Target: a lattice parameter c of 4.751 Å ± 0.004 Å for BaNiO2 (Cmcm). The setting varied is share of Ba replaced by Sr, and each run is an r2SCAN calculation in VASP 6.6.1. The available settings are limited to 0, 25, 50, 75 and 100 %.

Starting at 50 %, the value obtained is 4.717 Å.

This is too low, and a single run does not show which direction to take, so a second run is made at 75 %. It gives 4.705 Å.

The last step went the wrong way, so the next run is at 25 %, on the other side. It gives 4.740 Å.

Drawing a straight line through the last two results puts the target near 9 %. At 0 %, the nearest setting available, the value is 4.751 Å.

That lies close enough to 4.751 Å, and the search stops after four runs.